A numerical search through crystals of three elements for a wanted band gap

Which of 11 crystals of three elements has a band gap of 1.606 eV, within 0.200 eV? I calculate the band gap candidate by candidate with PBEsol+D3 in SIESTA.

I use the known mean atomic mass of each candidate, given in this table:

```
candidate     structure  mean atomic mass (u)
Al3BP4            P-43m                 26.96
Mg3H4O5           P-3m1                 13.08
In4Se3S            P3m1                 91.03
GaAgTe2           I-42d                108.20
GaIn2As3          I-4m2                 87.35
MgBe2P2           P-3m1                 20.86
Na2CO3         P6_3/mmc                 17.66
Rb4HCl3          P4/mmm                 56.15
CaCdF4             Pmmn                 38.08
MgCd5S6            P31m                 64.89
CaHF       half-Heusler                 20.03
```

For crystals of three elements, earlier results show the mean atomic mass and the band gap mostly moving in opposite directions: a higher mean atomic mass, a smaller band gap. I choose the candidates with this in mind.

I start with Na2CO3. Its band gap comes out as 3.369 eV. Too high. The next candidate has a higher mean atomic mass: Rb4HCl3 (56.15 u). The result is 3.240 eV. With the result above the target, I go to a higher mean atomic mass and calculate GaIn2As3 (87.35 u). It gives 0.000 eV. Drawing a straight line through the last two results gives a mean atomic mass of about 71.88 u for the target. Of those left, MgCd5S6 is closest, at 64.89 u. The result is 1.665 eV. That matches the target of 1.606 eV within the tolerance, and I stop after four runs.